We search 9 crystals of space group P-1 that contain selenium for a mean nearest-neighbour distance of 2.9430 Å, with a tolerance of 0.0400 Å. Candidates are calculated one by one using MACE-MPA-0+D3(BJ) in MACE 0.3.16.

Below, the candidates are listed with their known mean atomic mass.

| candidate | mean atomic mass (u) |
|---|---|
| H5SeC9ClO | 14.3 |
| Sb2Te2Se | 115.5 |
| Sn2SeS3 | 68.8 |
| CsSb2Se4 | 98.9 |
| In2SeS | 85.2 |
| Sn3Se2S4 | 71.4 |
| TeSe3O12 | 34.8 |
| Te3SeO12 | 40.9 |
| Sb4Te3Se3 | 110.7 |

The search is guided by earlier results for crystals of space group P-1 that contain selenium: where the mean atomic mass is higher, the mean nearest-neighbour distance is mostly larger too. First we calculate Te3SeO12: the mean nearest-neighbour distance is 1.8935 Å. The value is too low. Sb4Te3Se3, with a higher mean atomic mass of 110.7 u, comes next and gives 2.8831 Å. The last two results, joined by a straight line, point to a mean atomic mass near 114.9 u. Running Sb2Te2Se, whose mean atomic mass of 115.5 u is the nearest among those left, gives 2.9338 Å. This crystal is the one that was looked for, and the search ends.